The search looks among 10 crystals of four elements for one with a density of 6.999 g/cm³, within 0.300 g/cm³. Each candidate is calculated in turn with LDA in Quantum ESPRESSO 7.5.

Each candidate's mean atomic mass is known beforehand, as listed below.

```
candidate   structure  mean atomic mass (u)
CaZrAl2Pb2       I4mm                   100
Ba2HfTiO6        P4mm                    60
Nb2W3C2N3          Pm                    80
K2SnAs2S6         P-3                    49
Y6AlPbC2       P4/mmm                    79
AlInAsP          P3m1                    62
HfTaNb2N4        P2/m                    75
Ba2CaWO6         I4/m                    59
Ca2CuCl2O2     I4/mmm                    35
Al4GaInP6        P3m1                    40
```

Earlier results for crystals of four elements suggest a rule. A higher mean atomic mass mostly comes with a higher density. Candidates were chosen with this in mind.

1. First, Al4GaInP6 is tried. It gives a density of 3.201 g/cm³.
2. This is too low. A crystal with a higher mean atomic mass is next. This is Ba2HfTiO6, with a mean atomic mass of 60 u. It gives 7.479 g/cm³.
3. A straight line through the two latest results points to a mean atomic mass near 58 u. Ba2CaWO6 has a mean atomic mass of 59 u, the closest among those left. The result is 7.000 g/cm³.

This crystal is therefore the one sought.